Among 9 crystals that contain ruthenium, the task is to find one with a volume per atom of 12.99 Å³, within 0.05 Å³. Candidates were run with HISS in the unnamed plane-wave code, one by one. The candidates are listed below together with their mean atomic mass, which was already available.

\begin{tabular}{lrr}
\hline
candidate & structure & mean atomic mass (u) \\
\hline
PtRu2 & Immm & 132.4 \\
FeCoRuGe & F-43m & 72.1 \\
RuSi & Pnma & 64.6 \\
NbRu3 & P6\_3/mmc & 99.0 \\
FeRu5Sn6 & C2/m & 106.1 \\
AlRu & CsCl type & 64.0 \\
Ru3Mo & P6\_3/mmc & 99.8 \\
Al2Ru & Fddd & 51.7 \\
Ru3W & P6\_3/mmc & 121.8 \\
\hline
\end{tabular}

The choice is guided by earlier results for crystals that contain ruthenium. In these, crystals with a higher mean atomic mass mostly also have a larger volume per atom.

The first candidate is FeRu5Sn6, whose volume per atom comes out at 19.23 Å³. That is too high, so a crystal with a lower mean atomic mass comes next: AlRu, with a mean atomic mass of 64.0 u. It gives 13.00 Å³. So this is the crystal we were after, and no further candidates need checking.